The question was at which share of Sn replaced by Ge the mean nearest-neighbour distance of Sn (I4_1/amd) would be 2.876 Å, with a tolerance of 0.020 Å. It was answered by runs with PBEsol in VASP 6.6.1. Calculations could be carried out only at 0, 25, 50, 75 and 100 %.

The run at 100 % came first and gave 2.652 Å. The value from the first run was too low, and that run had already used a setting at the limit of the range. This left settings on one side only. The run with 50 % gave 2.834 Å. The result had moved toward the target without reaching it, so 0 %, further in the same direction, was tried next and gave 3.017 Å. With the target between the values found at 0 % and 50 %, a run at 25 %, within that range, followed and gave 2.877 Å. This met the tolerance, and the search stopped after four runs.